## Finding a crystal with a given longitudinal speed of sound among crystals that contain gallium

The search ran over 10 crystals that contain gallium, looking for a longitudinal speed of sound of 7.030 km/s within 0.090 km/s. Candidates were calculated one after another with PET-OMAD-S in UPET.

What we knew going in was the mean atomic mass of each candidate, shown below.

```
candidate,mean atomic mass (u)
GaAuO2 (P6_3/mmc),75
ScGa5N6 (Cm),40
Al2GaSbAs2 (I-4m2),66
AlGaInAs3 (P3m1),73
Ga3In2Sb5 (R3m),105
GaIn3As2P2 (P-4m2),78
Y2GaN3 (P3m1),48
Ga2Au (antifluorite),112
LaZnGaPt (R3m),117
GaCd2AgSe4 (I-42m),90
```

For crystals that contain gallium, earlier results suggested that when the mean atomic mass was higher, the longitudinal speed of sound was mostly lower. That steered the choice. The search began with AlGaInAs3, at 4.538 km/s. Since the result was below the target, we moved to a lower mean atomic mass and took ScGa5N6 (40 u), which gave 7.034 km/s. This was the crystal we wanted, so we stopped there.